### Picking a crystal from crystals of space group Pm that contain sulfur to match a set formation energy

I want to find, among 12 crystals of space group Pm that contain sulfur, one with a formation energy of -0.6449 eV/atom within 0.0600 eV/atom. Each candidate is calculated separately with SevenNet-l3i5 in SevenNet 0.13.0. The mean atomic mass of each candidate is already known and listed below.

```
candidate     mean atomic mass (u)
Fe2TeS3                         56
Zn6Be2TeSeS6                    51
ZnHgS2O8                        38
Zn7HgS8                         57
MgZn7S8                         46
Zn7HgSe7S                       78
SrPbS2O6                        45
Nb3S2O2                         54
Cu4BiAs3S4                      68
Zn4TeSeS2                       67
Fe2Te3S                         88
Zr4S5O3                         48
```

Earlier results for crystals of space group Pm that contain sulfur show that those with a higher mean atomic mass mostly have a higher formation energy. I use this to choose the next candidate.

1. I begin with Zr4S5O3 and get a formation energy of -2.0190 eV/atom.
2. The value is too low, so the next candidate is Zn7HgSe7S, with a higher mean atomic mass of 78 u. It yields -0.6401 eV/atom.

With this I have found the crystal for the target of -0.6449 eV/atom after two runs.